The aim of this search is to identify, among 12 crystals of four elements, one whose maximum zone-centre phonon frequency without LO shift equals 1208.99 cm⁻¹ to within 40.00 cm⁻¹. Each candidate was calculated individually with CP2K at the PBE level.

The table below lists the candidates together with their mean atomic mass, which is known in advance.

| candidate | structure | mean atomic mass (u) |
|---|---|---|
| LaScB2O6 | R-3 | 30 |
| Cs2SnPbCl6 | P4/mmm | 80 |
| AlIn2AsP2 | P3m1 | 66 |
| ScInCu2O4 | P-3m1 | 44 |
| HfSiSnC | Pmm2 | 84 |
| AlNiPdBi | Pmn2_1 | 100 |
| ZrHfSi2Se8 | I-4m2 | 80 |
| La2ZnP2Te | P-6m2 | 89 |
| Al4SbAs2P | I-42m | 51 |
| Al2GaInO6 | R3 | 33 |
| NbWMo2Ge8 | Pmmm | 87 |
| CaGaGeH | P3m1 | 46 |

Previous results for crystals of four elements show a general tendency for the maximum zone-centre phonon frequency without LO shift to be lower when the mean atomic mass is higher, and candidates were chosen with this in mind. We began with ZrHfSi2Se8, obtaining a maximum zone-centre phonon frequency without LO shift of 447.46 cm⁻¹. This is too low, so a crystal with a lower mean atomic mass was chosen next: LaScB2O6, with a mean atomic mass of 30 u. It gives 1199.22 cm⁻¹. The search thus ends with this crystal, whose value agrees with the target of 1208.99 cm⁻¹ within the tolerance.